The aim is to find the biaxial strain in the (001) plane at which Fe6CoPt (P4/mmm) has a density of 9.678 g/cm³ to within 0.010 g/cm³. Each run is a PET-OMat-S calculation in UPET. The accessible settings are limited to 0, +1, +2 and +3 %.

We start at 0 % and obtain 9.906 g/cm³. The search moves to +1 %, because the value is too high and stretching a crystal usually lowers its density. The result there is 9.837 g/cm³.

A straight line through the two latest results crosses the target at roughly +3.3 %. With +3 % as the nearest available setting, the run gives 9.683 g/cm³. That matches the target of 9.678 g/cm³ within the tolerance, and the search stops here.